## Searching crystals that contain mercury for a target mean nearest-neighbour distance

The runs below search 14 crystals that contain mercury for one with a mean nearest-neighbour distance of 2.50 Å, within 0.02 Å. Candidates are taken in turn, and each is calculated with PBEsol in VASP 6.6.1.

The following table lists the candidates together with their mean atomic masses, which were available beforehand.

| candidate | structure | mean atomic mass (u) |
|---|---|---|
| Cd2HgS3 | Imm2 | 86.93 |
| Cd2Hg6Se3S5 | P3m1 | 114.10 |
| Hg4Te3Se | P-4m2 | 158.02 |
| MgCd2HgSe4 | Cm | 95.70 |
| ZnHg2Pd | Pmm2 | 143.25 |
| Be3HgS4 | P-43m | 44.48 |
| Zn2Hg2SeS3 | P3m1 | 88.39 |
| ZnCd2HgS4 | Amm2 | 77.38 |
| Zn3HgTeSe3 | Cm | 95.16 |
| ZnHg3 | Cu3Au type | 166.79 |
| MgZn3HgS5 | R3m | 58.13 |
| ZnHg2Te2S | Imm2 | 125.64 |
| Mg2Hg2SeS3 | P3m1 | 78.12 |
| MgHgSi2S5O | P1 | 45.74 |

The choice of candidates followed a trend seen in earlier results for crystals that contain mercury, where a higher mean atomic mass mostly comes with a larger mean nearest-neighbour distance. Calculating MgZn3HgS5 first yields a mean nearest-neighbour distance of 2.35 Å. The result is too low. A crystal with a higher mean atomic mass is chosen next, namely Mg2Hg2SeS3, with 78.12 u, and the calculation gives 2.51 Å. This crystal is the one that was looked for, and the search stopped here.